# Strain along [001] under uniaxial stress and the minimum direct gap of SiGe3O8 (C2/m)

At which strain along [001] under uniaxial stress does the minimum direct gap of SiGe3O8 (C2/m) reach 3.190 eV, within 0.006 eV? Calculations with r2SCAN in GPAW 26.7.0 answer this question. For this search, the permitted settings are -2.4, -1.6, -0.8 and 0 % and no others.

The search begins at 0 %, which gives 3.070 eV. Because the opening run already used the outermost setting and came out too low, the search could move in one direction only. The next run used -1.6 %, with the result 3.138 eV. Drawing a straight line through the last two results puts the target near -2.82 %, so the next run is at -2.4 %. It gives 3.188 eV. That is close enough to 3.190 eV, so the search stops after three runs.

All runs described above are listed below in the order in which they were made.

| strain (%) | minimum direct gap (eV) |
|---|---|
| 0 | 3.070 |
| -1.6 | 3.138 |
| -2.4 | 3.188 |